Out of 12 crystals of space group C2/m that contain oxygen, we want the one with a band gap of 2.7 eV, give or take 0.2 eV. Each candidate gets its own revPBE run in GPAW. Structures first, then these numbers. The structures were relaxed with PBE.

The table lists the mean atomic mass for each candidate. We have those numbers already.

| candidate | mean atomic mass (u) |
|---|---|
| Hf3NbO8 | 63 |
| MgSiO3 | 20 |
| In2Ge2O7 | 44 |
| Y2Si2O7 | 31 |
| Lu2Si2O7 | 47 |
| Ti3SiO8 | 25 |
| MgHfO3 | 50 |
| Sc4GeO8 | 29 |
| InCu7O4 | 52 |
| In2Si2O7 | 36 |
| InAg7O4 | 78 |
| Al2O3 | 20 |

In crystals of space group C2/m that contain oxygen, earlier results link the two the other way round. A higher mean atomic mass mostly means a smaller band gap. We let that steer the choice. We start with In2Ge2O7. Its band gap comes out at 1.9 eV. Too low. So next we want a lower mean atomic mass. That's Y2Si2O7, at 31 u. It gives 5.1 eV. Put a straight line through the last two results. It puts the target at a mean atomic mass of about 41 u. Of those left, In2Si2O7 comes closest, at 36 u. It gives 2.8 eV. That matches 2.7 eV. This is the one. It took three runs.